## Computational search for a given mean nearest-neighbour distance in crystals that contain hafnium

The mean nearest-neighbour distance of 12 crystals that contain hafnium is computed candidate by candidate at the r2SCAN level in the unnamed plane-wave code until a value of 2.51 Å within 0.03 Å is obtained.

The following table gives the mean atomic mass of each candidate, which is known in advance.

```
candidate,mean atomic mass (u)
Hf2V2SiGe (P4mm),93
Hf2V2CN3 (C2/m),64
HfWO5 (Pmc2_1),63
HfNb2WN4 (P-6m2),76
HfNi3 (P6_3/mmc),89
ZrHfN2 (P-6m2),74
YZrHf2 (Pmm2),134
HfO2 (Pa-3),70
Zr3HfSi2C2 (Pm),67
Hf2TaN (Cmmm),138
Zr3HfSe8 (Pmmm),90
ZrHfTi2O8 (C222),41
```

The choice of candidates is guided by earlier results for crystals that contain hafnium, in which those with a higher mean atomic mass mostly show a larger mean nearest-neighbour distance.

1. The search begins with HfWO5, for which a mean nearest-neighbour distance of 1.84 Å is calculated.
2. The value falls short of the target, so a candidate with a higher mean atomic mass is chosen. For YZrHf2 (134 u), 3.19 Å is obtained.
3. A straight line through the last two results places the target at a mean atomic mass of about 98 u. Of the remaining candidates, Hf2V2SiGe (93 u) lies closest and gives 2.60 Å.
4. A linear estimate from the last two results puts the target near a mean atomic mass of 87 u. The nearest remaining candidate, HfNi3, with 89 u, yields 2.53 Å.

The target of 2.51 Å is thus met by this crystal, and no further candidates were examined.